This section searches 11 crystals of three elements for a band gap of 1.09 eV, with a tolerance of 0.05 eV. The band gap is calculated for each candidate in turn, with rVV10 in VASP 6.6.1.

For each candidate, the volume per atom is already known from earlier calculations:

```
candidate  structure  volume per atom (Å³)
LuSBr           Pmmn                  28.0
PtMoS4         P-6m2                  19.3
Ba2Bi2Te5      P-3m1                  40.4
CrSBr           Pmmn                  22.5
NiH2O2          C2/m                   7.9
Ti3Te5Se          R3                  27.3
GaB2P3          Imm2                  14.5
MnH2O2          C2/m                   9.0
ZrSn3Te8       P-3m1                  33.0
NiH2O2         P-3m1                   7.8
In4P3N         P-43m                  23.8
```

The choice is guided by a trend seen in earlier results for crystals of three elements: those with a larger volume per atom mostly show a smaller band gap.

1. For the first candidate, ZrSn3Te8, the result is 0.00 eV.
2. Too low, so PtMoS4 is tried next, with a smaller volume per atom of 19.3 Å³. Its result is 0.00 eV.
3. That is too low, so a crystal with a smaller volume per atom comes next: NiH2O2 (C2/m), whose volume per atom is 7.9 Å³. It gives 1.09 eV.

Since the value is within the tolerance, this crystal is the answer, and no further crystals need to be checked.